The aim is to find the share of Cd replaced by Zn at which CdO (zinc blende) has a shear modulus of 18 GPa, within 1 GPa. Each run is a PBE calculation in Quantum ESPRESSO. A run can be set up at 0, 25, 50, 75 and 100 %, but not at any other setting.

The search starts at 50 %. The result is 26 GPa.

The result is too high, but a single run does not show the direction. The next run, at 0 %, gives 18 GPa. This is within the tolerance, and the search ends after two runs.